# Which strain along [0001] under uniaxial stress gives In6SbAs5 (P3m1) the mean nearest-neighbour distance we want?

For In6SbAs5 (P3m1), which strain along [0001] under uniaxial stress gives a mean nearest-neighbour distance of 2.6748 Å, within 0.0020 Å? I find out by running PBE calculations in GPAW 26.7.0. Runs are available at -3, -2, -1 and 0 % and at no other setting.

I start at 0 % and get 2.6849 Å. With the value too high, I look at what we know: stretching a crystal usually moves its atoms apart. This points me to -2 %, and that run gives 2.6640 Å. By a straight line through the two most recent points, the target lies at about -1.0 %. At -1 %, the closest setting I can use, I get 2.6741 Å. That meets the target: at -1 %, the result is 2.6741 Å, after three runs in total.